To find the biaxial strain in the (001) plane that gives Os2Bi2O7 (Fd-3m) a mean nearest-neighbour distance of 2.086 Å within 0.001 Å, I ran SevenNet-l3i5 calculations in SevenNet. The setup allows runs at -0.75, 0, +0.75 and +1.5 % and at no other settings.

I started at 0 %, which gives 2.083 Å. The value so far is too low. Since stretching a crystal usually moves its atoms apart, the next run was +0.75 %, which gave 2.086 Å. This meets the target of 2.086 Å within the tolerance, and the search stops after two runs.